Problem: from 8 crystals that contain indium, find a crystal with a band gap of 0.51 eV (tolerance 0.10 eV). The band gap is computed with LAK in VASP for one candidate at a time.

Earlier calculations give the following values of volume per atom for the candidates.

| candidate | structure | volume per atom (Å³) |
|---|---|---|
| Al2InN3 | P3m1 | 12.3 |
| Al5InN6 | C2/m | 9.1 |
| GaInSb2 | P3m1 | 34.1 |
| In2O3 | P-3m1 | 12.8 |
| In4SbP3 | P-43m | 29.2 |
| Al2InAs3 | P3m1 | 25.6 |
| ScInO3 | P3m1 | 12.1 |
| AlIn4As2N3 | R3m | 19.7 |

For crystals that contain indium, earlier results suggest that a larger volume per atom usually comes with a smaller band gap, so the choice follows that trend.

1. The search begins with Al2InAs3, and the result is 1.55 eV.
2. Since the value exceeds the target, we turn to a crystal with a larger volume per atom, GaInSb2 (34.1 Å³). Its result is 0.00 eV.
3. Linear estimate from the last two results: the target should lie at a volume per atom near 31.3 Å³. The closest remaining candidate is In4SbP3, with 29.2 Å³. Its result is 0.57 eV.

Since this value is within the tolerance of the target, the crystal is the one sought, found after three runs.